Effect of biaxial strain in the (0001) plane on the mean nearest-neighbour distance of SnSe2 (CdI2 type)

We want the biaxial strain in the (0001) plane at which SnSe2 (CdI2 type) has a mean nearest-neighbour distance of 2.753 Å, to within 0.002 Å. The runs below use PBE+D3(BJ) in VASP 6.6.1. Only the settings -1, 0, +1 and +2 % can be used here, so any value in between has to be judged from these runs.

At 0 %, the result is 2.731 Å. The current value is too low, and stretching a crystal usually moves its atoms apart. This points to +1 % as the next setting. The run gives 2.742 Å. From a linear estimate through the last two points, the target should be reached at roughly +2.0 %. Running at the nearest setting, +2 %, gives 2.753 Å. This is acceptably close to the target of 2.753 Å, so the search is complete.

The runs described above are listed here in the order in which they were carried out.

| strain (%) | mean nearest-neighbour distance (Å) |
|---|---|
| 0 | 2.731 |
| 1 | 2.742 |
| 2 | 2.753 |